The task: find the pressure at which GaN (zinc blende) has a lattice parameter a of 4.5100 Å, give or take 0.0020 Å. Each trial is a PET-OMat-S calculation run in UPET 0.3.1. For this exercise, a calculation can be done at 0, 1.5, 3 and 4.5 GPa, but not in between or beyond these values.

The first run, at 0 GPa, gives 4.5479 Å. With the result too high, we use a piece of physics: pressure usually shortens the lattice parameters. That puts the next setting at 1.5 GPa, and the calculation gives 4.5344 Å.

A linear estimate from the last two runs puts the target at roughly 4.2 GPa. The nearest setting we can use is 4.5 GPa, which gives 4.5092 Å. That is close enough to the target of 4.5100 Å, and we can stop.

To keep track of the steps, the following table gives each run in turn, starting with the first.

| pressure (GPa) | a (Å) |
|---|---|
| 0 | 4.5479 |
| 1.5 | 4.5344 |
| 4.5 | 4.5092 |